Which of 11 crystals that contain silicon has an effective electron mass of 0.337 mₑ, within 0.020 mₑ? To find out, we calculate the effective electron mass with vdW-DF-cx in SIESTA, one candidate at a time. The crystal structures were relaxed beforehand with PBE, a different method from the one used for these values. The table below collects the minimum direct gap of each candidate, taken from earlier calculations.

| candidate | structure | minimum direct gap (eV) |
|---|---|---|
| SiGe5N8 | I-4 | 2.045 |
| Mg2SiGeO6 | Cm | 3.081 |
| Si2GeN4 | Pm | 3.480 |
| SnSiO4 | C2 | 2.448 |
| SiGe2SnO8 | Cmm2 | 1.167 |
| ZnSiN2 | R3m | 0.683 |
| CaIn2Si2O8 | P-3c1 | 2.679 |
| CaGa2Si2O8 | P-3c1 | 3.786 |
| SiGeO4 | C2 | 4.189 |
| Zr3Si3N8 | R-3m | 1.473 |
| Mg2SiSnO6 | Cm | 2.287 |

Previous results give us a rule of thumb for crystals that contain silicon. When their minimum direct gap is larger, their effective electron mass is mostly larger too, and this guides the choice.

We start with Mg2SiGeO6, which comes out at 0.358 mₑ. The value lies above the target. A crystal with a smaller minimum direct gap should help, so CaIn2Si2O8 (2.679 eV) is next, giving 0.463 mₑ. Contrary to the rule of thumb, CaIn2Si2O8 takes us further from the target. The minimum direct gap is clearly not the whole story, but the search continues. As the value was too high, I moved to SiGe5N8, whose minimum direct gap of 2.045 eV is smaller. It gave 0.237 mₑ. On a straight line through the last two results, the target falls at a minimum direct gap of about 2.326 eV. So we try Mg2SiSnO6, the closest one left at 2.287 eV, and get 0.323 mₑ. With 0.323 mₑ, Mg2SiSnO6 is within range of 0.337 mₑ, and the search ends after four runs.